The search covers 14 crystals that contain zinc, with a target maximum zone-centre phonon frequency without LO shift of 157.74 cm⁻¹ and a tolerance of 20.00 cm⁻¹. The maximum zone-centre phonon frequency without LO shift of one candidate at a time is calculated with PBEsol in the unnamed code. For each candidate, the mean nearest-neighbour distance from previous calculations is given in the table below.

\begin{tabular}{lrr}
\hline
candidate & structure & mean nearest-neighbour distance (Å) \\
\hline
Zn3GaN & Pm-3m & 2.2325 \\
Zn3Be2SeS4 & I-4m2 & 2.2322 \\
TiZnN2 & P3m1 & 1.9709 \\
Zn4TeSe3 & R3m & 2.4576 \\
ZnS & wurtzite & 2.3190 \\
ZnSnSe2 & R-3m & 2.7471 \\
Zn3BeSeS3 & R3m & 2.2158 \\
Mg3Zn2O5 & C2/m & 2.1062 \\
MgZn2O3 & P3m1 & 1.9703 \\
ZnCdTeSe & Pmm2 & 2.5612 \\
ZnNiPb2 & P-3m1 & 2.6284 \\
SrZnCuGe2 & I-4m2 & 2.6544 \\
Mg3Zn2O5 & R-3m & 2.1087 \\
Mg2ZnCdS4 & P4/mmm & 2.6061 \\
\hline
\end{tabular}

In earlier results for crystals that contain zinc, the maximum zone-centre phonon frequency without LO shift is mostly lower when the mean nearest-neighbour distance is larger. This relation is used to select the next candidate.

The first candidate is Zn3GaN, with a calculated maximum zone-centre phonon frequency without LO shift of 397.94 cm⁻¹. The value lies above the target, so ZnCdTeSe, whose mean nearest-neighbour distance is larger at 2.5612 Å, is calculated next. It gives 184.06 cm⁻¹. A straight line through the last two results puts the target at a mean nearest-neighbour distance of about 2.6016 Å. Of the remaining candidates, Mg2ZnCdS4 comes nearest (2.6061 Å) and gives 296.45 cm⁻¹. With Mg2ZnCdS4, the result moved away from the target instead of toward it. The mean nearest-neighbour distance evidently does not account for everything, and the search continues. With the result too high, the search turns to a larger mean nearest-neighbour distance. ZnSnSe2, with 2.7471 Å, gives 155.05 cm⁻¹. This lies inside the tolerance, which identifies this crystal as the one sought.